## Among crystals that contain cadmium: finding a crystal with a given Debye temperature

Among 12 crystals that contain cadmium, we looked for one with a Debye temperature of 218.4 K, within 6.0 K. The Debye temperature was calculated with PET-OMat-S in UPET 0.3.1, candidate by candidate.

The table shows the volume per atom of the candidates, as found in earlier calculations.

| candidate | structure | volume per atom (Å³) |
|---|---|---|
| ZnCdSe2 | Pmc2_1 | 26.62 |
| MnZn2Cd3O6 | Cm | 14.89 |
| MnZn2CdO4 | P3m1 | 13.96 |
| In8CdHgSb8Se2 | Cm | 35.48 |
| CdHg5Te6 | Pm | 36.96 |
| PrCdAu | P6_3/mmc | 24.61 |
| Zn3CdSe4 | P-4m2 | 25.09 |
| Cd4TeS3 | P-43m | 28.53 |
| Mg2Zn5CdS8 | R3m | 21.62 |
| Mg7Zn2CdSe4S6 | P1 | 24.18 |
| Cr2CdS4 | spinel | 19.61 |
| TaGaCd2P4 | Pmm2 | 24.05 |

We relied on a trend seen in crystals that contain cadmium. Where the volume per atom was larger, the Debye temperature was mostly lower. The next candidate was picked on that basis.

A first calculation on MnZn2Cd3O6 gave a Debye temperature of 283.4 K. The result was above the target. We chose Mg2Zn5CdS8, whose volume per atom was larger at 21.62 Å³. It gave 323.6 K. The result for Mg2Zn5CdS8 moved away from the target. This went against the rule of thumb. So volume per atom was not all that counted. The search went on. To bring the value down, the next candidate has a larger volume per atom. This is In8CdHgSb8Se2 at 35.48 Å³, giving 174.8 K. Below the target. A crystal with a smaller volume per atom was needed. We took Cd4TeS3 (28.53 Å³), which gave 194.2 K. That was too low. So a crystal with a smaller volume per atom came next: Zn3CdSe4, with 25.09 Å³. It gave 243.7 K. A linear estimate placed the target at a volume per atom of about 26.85 Å³. Among the remaining crystals, ZnCdSe2 was closest at 26.62 Å³. It came out at 215.9 K. This was the crystal we were looking for. The search stopped.